To find which of 13 crystals that contain barium reaches a mean nearest-neighbour distance of 1.9889 Å (within 0.0500 Å), I calculated candidates one after the other using PBEsol in VASP.

The table gives the mean atomic mass, known beforehand, for each candidate.

```json
[
  {"candidate": "Ba3WSe6 (Fm-3m)", "mean atomic mass (u)": 106.97},
  {"candidate": "BaSrAsI (R3m)", "mean atomic mass (u)": 106.69},
  {"candidate": "BaAl4 (Fmmm)", "mean atomic mass (u)": 49.05},
  {"candidate": "BaZrSe3 (Pnma)", "mean atomic mass (u)": 93.09},
  {"candidate": "BaAlPb (P-6m2)", "mean atomic mass (u)": 123.84},
  {"candidate": "BaSrMo2O8 (I-4)", "mean atomic mass (u)": 45.40},
  {"candidate": "Ba2PrCu3O7 (Pmmm)", "mean atomic mass (u)": 55.25},
  {"candidate": "BaMnSn2 (I4/mmm)", "mean atomic mass (u)": 107.42},
  {"candidate": "BaCrSb2 (I4/mmm)", "mean atomic mass (u)": 108.21},
  {"candidate": "BaCaZr2O6 (Amm2)", "mean atomic mass (u)": 45.59},
  {"candidate": "BaTiB2O6 (R-3)", "mean atomic mass (u)": 30.28},
  {"candidate": "BaSr3Cl8 (Pm-3m)", "mean atomic mass (u)": 56.98},
  {"candidate": "BaHfFe2O6 (R32)", "mean atomic mass (u)": 52.35}
]
```

Earlier results for crystals that contain barium show that those with a higher mean atomic mass mostly have a larger mean nearest-neighbour distance as well, so I used that to guide the choice.

Starting with BaSrMo2O8, I got a mean nearest-neighbour distance of 1.9205 Å. To bring the value up, I chose BaHfFe2O6, with a higher mean atomic mass of 52.35 u, and it gave 2.0030 Å. That puts it within the tolerance, so I stopped the search with this crystal.